This section asks which share of Ta replaced by In gives Ta (bcc) a volume per atom of 18.4 Å³, within 0.2 Å³, and answers it with PBE calculations in VASP. Calculations can be done at 0, 25, 50, 75 and 100 % and at no other setting.

A first calculation at 50 % yields 19.7 Å³. The result exceeds the target, and a single run gives no direction. A second run at 75 % yields 23.0 Å³. The wrong direction was taken in the last step, so 25 %, on the other side, is tried next. It yields 18.9 Å³. Moving in the same direction, since the last step did not go far enough, the next run at 0 % yields 18.3 Å³. This is within the tolerance, and the search ends.